At what pressure does the mean nearest-neighbour distance of GaAs (zinc blende) reach 2.437 Å, within 0.001 Å? Calculations with bond-order in LAMMPS were used to find out. Bear in mind that we can only look at 0, 0.5, 1, 1.5 and 2 GPa, since those are the settings for which runs can be done here.

At 0 GPa, the starting point, the result is 2.453 Å. The value so far is too high. Since pressure usually brings the atoms closer together, the next setting to try is 0.5 GPa, which gives 2.447 Å. A straight line through the last two runs reaches the target at about 1.33 GPa. The nearest available setting is 1.5 GPa, which gives 2.437 Å. This is within the tolerance of the target, so the search stops here after three runs.

Each run discussed above appears in the table below, in the order it was performed.

```
pressure (GPa)	mean nearest-neighbour distance (Å)
0	2.453
0.5	2.447
1.5	2.437
```